# Target Drude plasma energy for Sc (hcp): search over strain along [0001] under uniaxial stress

The strain along [0001] under uniaxial stress is sought at which Sc (hcp) has a Drude plasma energy of 4.163 eV, to within 0.010 eV. The Drude plasma energy is calculated with PBEsol using VASP 6.6.1. Runs can be performed at -4.5, -3, -1.5 and 0 %, and at no other setting.

At 0 %, the first run yields 3.963 eV.

The first run used the extreme setting at one end of the available range, and its value was already too low. Only settings on one side of it could therefore raise the value, and the next run used -1.5 %, which gave 4.067 eV.

From a straight line through the two latest runs, the target lies at about -2.9 %. The nearest setting available is -3 %. It gives 4.159 eV.

The result agrees with the target of 4.163 eV within the tolerance, so no further runs were made.

All runs are collected in the following table in the order of execution.

```
strain (%)  Drude plasma energy (eV)
0                              3.963
-1.5                           4.067
-3                             4.159
```